**Finding the pressure that gives MgSiAs2 (I-42d) a specified band gap**

At which pressure does the band gap of MgSiAs2 (I-42d) come to 2.08 eV, within 0.01 eV? Calculations with TASK, carried out in VASP, are used to answer this. The geometries used here come from a relaxation carried out beforehand with r2SCAN. The settings for which runs can be made are limited to 0, 0.5, 1 and 2 GPa. Values between or beyond these cannot be calculated.

The initial calculation at 0 GPa yields 2.13 eV. The first run, at the extreme setting, gave a value that was too high, which leaves only one direction open. The run at 0.5 GPa comes next and yields 2.11 eV.

The straight line through the two most recent results meets the target at roughly 1.25 GPa. At 1 GPa, the nearest setting available, the result is 2.08 eV. This result is acceptable within the tolerance, which ends the search.